The target is a volume per atom of 9.483 Å³ for Mg7ZnO8 (P2/m), with a tolerance of 0.010 Å³. The pressure is varied between runs, each calculated with PBE in VASP. At settings other than 0, 1.5, 3 and 4.5 GPa, no runs could be done.

The search begins at 4.5 GPa, where the result is 9.392 Å³.

It is known that pressure lowers the volume per atom. With the current value too low, the search therefore moves to 3 GPa, where the result is 9.476 Å³.

This result is close enough to the target of 9.483 Å³, so the search stops here, after two runs in total.